Among 9 crystals of space group P3m1, the task is to find a crystal whose effective electron mass is 0.38 mₑ to within 0.04 mₑ. The effective electron mass is calculated with PBE, in CP2K, candidate by candidate. Structures come from an earlier relaxation with PBEsol.

Below is the band gap of each candidate, taken from earlier calculations.

| candidate | band gap (eV) |
|---|---|
| SiSnC2 | 1.35 |
| ZnCd2SeS2 | 0.71 |
| HfSi2SnO8 | 2.96 |
| AlGaIn6N8 | 0.37 |
| TiSi2SnO8 | 3.49 |
| Zn6CdHgS8 | 0.91 |
| ZrSi2SnO8 | 3.10 |
| LaYO3 | 4.06 |
| SiPbC2 | 0.77 |

Earlier results for crystals of space group P3m1 show that those with a larger band gap mostly have a larger effective electron mass, which guides the choice.

The first candidate is AlGaIn6N8, with an effective electron mass of 0.05 mₑ. The last result is too low, so a crystal with a larger band gap comes next: SiSnC2, at 1.35 eV. It gives 0.36 mₑ. That matches the target of 0.38 mₑ within the tolerance, so this is the crystal looked for, found after two runs.